Screening crystals that contain ruthenium for a target shear modulus

Among 11 crystals that contain ruthenium, the search looks for a shear modulus of 119.05 GPa, within 4.00 GPa. Each candidate is calculated in turn with MACE-MPA-0 in MACE.

Candidates and their mean nearest-neighbour distance, known from earlier calculations:

| candidate | structure | mean nearest-neighbour distance (Å) |
|---|---|---|
| LaScRu2O6 | R3 | 2.103 |
| Al3NiCuRu | P3m1 | 2.533 |
| V6RuGe | Pm-3 | 2.416 |
| TaAlRu2 | P4/mmm | 2.673 |
| CoRuMo2 | P4/mmm | 2.660 |
| HfIrRu2O8 | Pmmm | 2.012 |
| Al7NiPt2Ru4 | P4mm | 2.574 |
| LaRuBi2O6 | R3 | 2.165 |
| NiPtRu2 | P4mm | 2.633 |
| Sr3ZrTiRuO9 | P3m1 | 2.139 |
| KRu2BiO6 | P4/mmm | 2.135 |

The choice is guided by earlier results for crystals that contain ruthenium: where the mean nearest-neighbour distance is larger, the shear modulus is mostly higher as well.

The search starts with KRu2BiO6, which gives 56.96 GPa.

That is too low, so a crystal with a larger mean nearest-neighbour distance is next: Al7NiPt2Ru4, at 2.574 Å. It gives 93.61 GPa.

To bring the value up, TaAlRu2 follows, whose mean nearest-neighbour distance of 2.673 Å is larger. Result: 132.02 GPa.

The last two results, on a straight line, call for a mean nearest-neighbour distance near 2.640 Å. NiPtRu2 comes closest with 2.633 Å and gives 126.46 GPa.

After four runs, the search stops without a result. The results so far and the rule behind the search put the mean nearest-neighbour distance of the wanted crystal between 2.574 Å and 2.633 Å. No untried candidate lies in that range. The closest result was NiPtRu2, with 126.46 GPa.